# Finding the biaxial strain in the (0001) plane that gives AlGaAsP (P3m1) a desired density

The question here is at which biaxial strain in the (0001) plane the density of AlGaAsP (P3m1) reaches 3.848 g/cm³, within 0.006 g/cm³. Calculations with PBEsol in VASP 6.6.1 are used to answer it. Calculations are available only at the following settings: -1, -0.5, 0, +0.5 and +1 %.

A first calculation at +0.5 % yields 3.879 g/cm³.

With the result too high, we can rely on a simple physical fact: stretching a crystal usually lowers its density. The setting that this suggests next is +1 %, and it gives 3.849 g/cm³.

With that, the target is met within the tolerance, and the search ends.